We are given 9 crystals of the NiAs type and wish to find one whose transverse speed of sound lies within 0.2 km/s of 4.2 km/s. The transverse speed of sound is computed for a single candidate at a time, with PBE in GPAW 26.7.0.

For each candidate the volume per atom has been calculated before, and the values are listed in the table.

| candidate | volume per atom (Å³) |
|---|---|
| YN | 15.02 |
| ScN | 11.50 |
| TiAs | 17.79 |
| AlN | 8.67 |
| GeTe | 27.46 |
| SiC | 8.53 |
| TaAs | 17.56 |
| FeSe | 16.06 |
| InTe | 31.12 |

In earlier results for crystals of the NiAs type, those with a larger volume per atom have mostly had a lower transverse speed of sound, so we choose candidates with this in mind.

1. The first candidate is SiC, whose transverse speed of sound comes out at 6.3 km/s.
2. That is too high, so we turn to a crystal with a larger volume per atom: TaAs, whose volume per atom is 17.56 Å³. It gives 2.9 km/s.
3. A straight line through the last two results puts the target at a volume per atom of about 14.11 Å³. Of the candidates left, YN (15.02 Å³) comes nearest, and it gives 3.9 km/s.
4. To bring the value up, we move to ScN, whose volume per atom of 11.50 Å³ is smaller. Its result is 5.0 km/s.

After four runs, the position is as follows. The search rule and the values already obtained place the wanted volume per atom between 11.50 Å³ and 15.02 Å³, yet no remaining candidate lies within those limits. The nearest we came was YN, with 3.9 km/s.